We look for a volume per atom of 12.35 Å³, within 0.60 Å³, among 12 crystals of space group C2/m. Each candidate is calculated separately. The method is PBEsol, the unnamed program.

The table gives the known mean atomic mass of each candidate.

| candidate | mean atomic mass (u) |
|---|---|
| MgSi | 26.2 |
| WSe2 | 113.9 |
| Mg2C3 | 16.9 |
| Si | 28.1 |
| WP2 | 81.9 |
| Rb | 85.5 |
| Sn | 118.7 |
| Na2CO3 | 17.7 |
| Au | 197.0 |
| VO2 | 27.6 |
| Ti3O5 | 27.9 |
| AgRhS2O8 | 33.6 |

We choose the next candidate with a rule from earlier results. For crystals of space group C2/m, the volume per atom is mostly larger when the mean atomic mass is higher.

Our first choice is Ti3O5. The calculated volume per atom is 10.63 Å³. The result is too low. A crystal with a higher mean atomic mass should help. We choose AgRhS2O8, at 33.6 u, and get 12.44 Å³. So this is the crystal we were looking for.